The goal is a minimum direct gap of 0.73 eV for TiRuTe (half-Heusler), within 0.02 eV. The setting varied is the biaxial strain in the (111) plane. Calculations use PBEsol in CP2K. r2SCAN was used for an earlier relaxation of the crystal structures. Only the settings 0, +1.5, +3 and +4.5 % are available for runs.

The search starts at 0 %. The result is 1.11 eV.

With +1.5 %, the second run gives 0.90 eV. It is chosen because the first run, made at the end of the range, gave a value that is too high. Only one side of the range was left to search.

A linear estimate from the last two runs puts the target near +2.7 %. The closest setting that can be used is +3 %. It gives 0.74 eV.

The result matches the target of 0.73 eV within the tolerance. No further runs are needed.